This section searches 13 crystals that contain silicon for one with a maximum zone-centre phonon frequency without LO shift of 1122.0 cm⁻¹ within 50.0 cm⁻¹. Each candidate's maximum zone-centre phonon frequency without LO shift is calculated in turn with Tersoff, using LAMMPS 22 Jul 2025. Earlier calculations give the following values of mean nearest-neighbour distance for the candidates.

| candidate | mean nearest-neighbour distance (Å) |
|---|---|
| SiC2 (P-3m1) | 1.6512 |
| SiGe (P1) | 2.3997 |
| Si2Ge (Imma) | 2.3699 |
| Si3Ge (P-6m2) | 2.3640 |
| Si5Ge3 (Cmm2) | 2.3745 |
| Si3Ge (Fmm2) | 2.3591 |
| Si5Ge (Imm2) | 2.3592 |
| Si9Ge5 (Cm) | 2.3719 |
| Si11Ge3 (R3m) | 2.3636 |
| SiGe3 (C2/m) | 2.4100 |
| Si5C3 (P-43m) | 1.9851 |
| SiGe (P6_3/mmc) | 2.3758 |
| SiGe5 (P3m1) | 2.4229 |

Among crystals that contain silicon, a larger mean nearest-neighbour distance has mostly gone with a lower maximum zone-centre phonon frequency without LO shift in earlier results. This trend is used to choose which candidate to try.

1. A first calculation, for SiGe3, returns 490.3 cm⁻¹.
2. With the value below the target, a candidate with a smaller mean nearest-neighbour distance is needed, and Si3Ge (Fmm2) (2.3591 Å) gives 549.9 cm⁻¹.
3. This is too low, so a crystal with a smaller mean nearest-neighbour distance comes next: Si5C3, whose mean nearest-neighbour distance is 1.9851 Å. It gives 1685.6 cm⁻¹.

The search ends without a match. Judging by the results so far and the rule used to guide the search, the sought crystal should have a mean nearest-neighbour distance between 1.9851 Å and 2.3591 Å, yet none of the untried candidates falls within that range. The closest result was that of Si5C3, at 1685.6 cm⁻¹.